### Search over biaxial strain in the (001) plane for a target mean nearest-neighbour distance in TiV3O8 (P2/m)

Sought here is the biaxial strain in the (001) plane that gives TiV3O8 (P2/m) a mean nearest-neighbour distance of 1.904 Å within 0.001 Å. The values come from r2SCAN in VASP. At settings other than -0.5, 0, +0.5 and +1 %, no runs can be done.

With 0 % as the starting point, the value is 1.907 Å. Next is -0.5 %, chosen because stretching a crystal usually moves its atoms apart and the value so far is too high. It gives 1.904 Å. The target of 1.904 Å is met within the tolerance, and the search is complete after two runs.